## Finding the biaxial strain in its plane that gives MoTe2 (single layer) a chosen mean nearest-neighbour distance

This section searches for the biaxial strain in its plane that brings the mean nearest-neighbour distance of MoTe2 (single layer) to 2.7029 Å, to within 0.0006 Å, using PBEsol calculations in VASP 6.6.1. The choice is limited to -1, -0.5, 0, +0.5 and +1 %, since these are the only settings at which runs can be made.

The result of the first run, at 0 %, is 2.7059 Å.

Here the value is too high, and stretching a crystal usually moves its atoms apart. This points to -0.5 % as the next setting, which yields 2.7030 Å.

This is within the tolerance of the target, so the search ends after two runs.